Calculations with HSEsol in the unnamed plane-wave code were made, one candidate at a time, to find which of 10 crystals that contain carbon had a density of 5.169 g/cm³ within 0.300 g/cm³.

Each candidate's mean atomic mass, known beforehand, is given in the table below.

```
candidate          mean atomic mass (u)
HfTaWC3 (Imm2)                    96.55
Nb4CN2 (I-4m2)                    58.81
Zr4CN2 (I-4m2)                    57.85
Ti2CN (Pnnm)                      30.44
Hf2GaC (P6_3/mmc)                109.68
Sn7C (P-43m)                     105.37
Hf2CN (Pnnm)                      95.75
Zr2CN (Pnnm)                      52.12
Ti2Nb2CN3 (P4mm)                  41.95
Ti4CN2 (I-4m2)                    33.07
```

For crystals that contain carbon, a higher mean atomic mass had mostly gone with a higher density in earlier results, and this was used to decide which candidate to try. Zr2CN came first and gave a density of 7.101 g/cm³. This was too high, so a crystal with a lower mean atomic mass came next: Ti2CN, whose mean atomic mass was 30.44 u. It gave 5.317 g/cm³. This crystal met the target within the tolerance, so the search ended here.